Task: find the biaxial strain in the (010) plane at which the in-plane stress of Si9GeC2 (Cm) reaches −8.0 GPa, within 0.8 GPa. Calculations use r2SCAN in the unnamed plane-wave code. The available settings are limited to -3, -1.5, +1.5 and +3 %, and no runs are possible in between.

The first run, at +1.5 %, gives 3.8 GPa. Status: the value is too high. It is known that more stretching needs more tensile stress. Setting −3 % lies on the side this indicates, and its result is −8.2 GPa. That meets the target of −8.0 GPa within the set tolerance, so no further runs are needed. From the runs, the setting for exactly −8.0 GPa is estimated by interpolation at about −2.93 %.